Question: at which pressure does the minimum direct gap of KLiTa2O6 (R3) reach 3.73 eV, within 0.01 eV? Calculations with LAK in VASP answer it. Structure relaxation precedes these calculations and uses PBEsol. Runs are possible only at 0, 3, 6 and 9 GPa.

We start at 0 GPa and get 3.57 eV.

The first run uses the setting at one end of the range and gives a value that is too low. Only settings on one side remain, so 6 GPa comes next. It gives 3.75 eV.

The runs at 0 GPa and 6 GPa enclose the target. Between them lies 3 GPa, which gives 3.73 eV.

The result is close enough to the target of 3.73 eV. The search stops here.

All runs described above appear here in the order of their execution.

| pressure (GPa) | minimum direct gap (eV) |
|---|---|
| 0 | 3.57 |
| 6 | 3.75 |
| 3 | 3.73 |